**Using biaxial strain in the (001) plane to adjust the mean nearest-neighbour distance of In2AsP (P-4m2)**

The goal is a mean nearest-neighbour distance of 2.5984 Å for In2AsP (P-4m2), with a tolerance of 0.0010 Å. We vary the biaxial strain in the (001) plane and calculate each case with PET-OMAD-S in UPET 0.3.1. Not every setting can be computed. The runs are limited to -1, 0, +1 and +2 %.

The search begins at +1 %, and this run gives 2.5906 Å. Here the result is too low. Since stretching a crystal usually moves its atoms apart, we can tell where to look rather than guess. The next run uses +2 %, and it yields 2.5984 Å. This is within the tolerance of the target, so the search ends after two runs.